# Screening crystals of space group Amm2 for a target formation energy

We sought, among 12 crystals of space group Amm2, a crystal with a formation energy of -1.542 eV/atom to within 0.050 eV/atom. Candidates were calculated one after another with r2SCAN using VASP 6.6.1.

Values of the mean nearest-neighbour distance from earlier calculations are collected for all candidates in the following table.

\begin{tabular}{lr}
\hline
candidate & mean nearest-neighbour distance (Å) \\
\hline
Pd4Pt2Ge3 & 2.516 \\
Ta3CN2 & 2.094 \\
ZrHfTi2O8 & 1.979 \\
NbWSi2Ge2 & 2.668 \\
Th3Co3SnPb2 & 2.805 \\
Li3AgPd2H4 & 1.809 \\
ZnCd3Te3Se & 2.660 \\
Zr3V2MoSi3 & 2.626 \\
Zr2Ru3MoSi3 & 2.528 \\
In4SbP3 & 2.593 \\
In2Cu3Ag & 2.673 \\
TiTaNbRu3 & 2.654 \\
\hline
\end{tabular}

Earlier results for crystals of space group Amm2 show that those with a larger mean nearest-neighbour distance mostly have a higher formation energy. This trend was used to guide the choice among the candidates.

1. We began with Pd4Pt2Ge3, for which the formation energy is -0.512 eV/atom.
2. To lower the result, we selected a crystal with a smaller mean nearest-neighbour distance: Ta3CN2, at 2.094 Å. Its calculation yields -1.052 eV/atom.
3. With the value above the target, the search moved to ZrHfTi2O8, a crystal with a smaller mean nearest-neighbour distance (1.979 Å), which gives -3.486 eV/atom.

With the target set at -1.542 eV/atom, the search did not yield a matching crystal. The rule applied throughout, together with the results obtained, constrains the mean nearest-neighbour distance of the wanted crystal to lie between 1.979 Å and 2.094 Å. None of the candidates not yet examined falls in this window, and the best approximation remains Ta3CN2, with -1.052 eV/atom.